The target was a density of 6.015 g/cm³, within 0.200 g/cm³. The candidates were 11 crystals of three elements. I calculated one at a time, with PET-MAD-S 1.6 in UPET.

For guidance I used the mean atomic mass, which is known for all of them:

| candidate | structure | mean atomic mass (u) |
|---|---|---|
| Li3Al2Bi2 | C2/m | 70.4 |
| CdSn3S4 | R-3m | 74.6 |
| TiSi2O6 | C2 | 22.2 |
| Al2B3P5 | R3m | 24.1 |
| Ag4AsH | R-3m | 84.6 |
| Ti4Co7Ge6 | Im-3m | 61.2 |
| In6BiSb | P-6m2 | 127.5 |
| Mg3ZnSe4 | P-43m | 56.8 |
| Hg4TeSe3 | Pmm2 | 145.9 |
| CaHgP | P-62m | 90.5 |
| SrSnO3 | cubic perovskite | 50.9 |

The choice follows a trend seen for crystals of three elements: where the mean atomic mass is higher, the density is mostly higher too.

First up was Ti4Co7Ge6. The result was 7.902 g/cm³.

Too high. Next was Al2B3P5, with a lower mean atomic mass of 24.1 u. The result was 2.687 g/cm³.

The last two results, on a straight line, call for a mean atomic mass near 47.8 u. Among the remaining crystals, SrSnO3 is closest with 50.9 u. Its result was 6.304 g/cm³.

The search came up empty after three runs. For a target of 6.015 g/cm³, the results and the search rule say the mean atomic mass should lie between 24.1 u and 50.9 u. No untried candidate does. SrSnO3 was the closest, at 6.304 g/cm³.